At what biaxial strain in the (0001) plane does the mean nearest-neighbour distance of W2C (P-31m) come to 2.088 Å, within 0.001 Å? This is answered by calculations with PBEsol, carried out in ABINIT. The settings covered by the runs are -2.25, -1.5, -0.75 and 0 %. No other settings can be checked with this data.

At 0 %, the first calculation gives 2.095 Å.
So far the value is too high. It is known that stretching a crystal usually moves its atoms apart. This points to -0.75 % as the next setting, and the run there gives 2.088 Å.
This meets the target of 2.088 Å within the tolerance. The search took two runs in total.